Searching crystals that contain tellurium for a wanted band gap

The task was to find a crystal with a band gap of 2.8 eV, within 0.1 eV, among 9 crystals that contain tellurium. Calculations used PBE0 in VASP 6.6.1, one crystal after another. The geometries came from an earlier relaxation with r2SCAN+D3(BJ).

The table below lists the known mean atomic mass of each candidate.

| candidate | mean atomic mass (u) |
|---|---|
| Bi5SbTe4S5 (Cm) | 122 |
| ScInTe3 (P3m1) | 109 |
| Bi5SbTe2S7 (Cm) | 110 |
| AlTe (R-3m) | 77 |
| InTe (R-3m) | 121 |
| BTe (R-3m) | 69 |
| Bi5SbTe8S (Cm) | 148 |
| WMoTeSe2S (Pm) | 100 |
| Bi5SbTe9 (Cm) | 154 |

The choice followed earlier results for crystals that contain tellurium. In these, the band gap was mostly smaller where the mean atomic mass was higher.

The first candidate was Bi5SbTe4S5. Its band gap came out as 1.3 eV. That was too low. So a crystal with a lower mean atomic mass came next: BTe, with 69 u. It gave 2.8 eV. That result lay within the tolerance. This was the crystal looked for, found after two runs.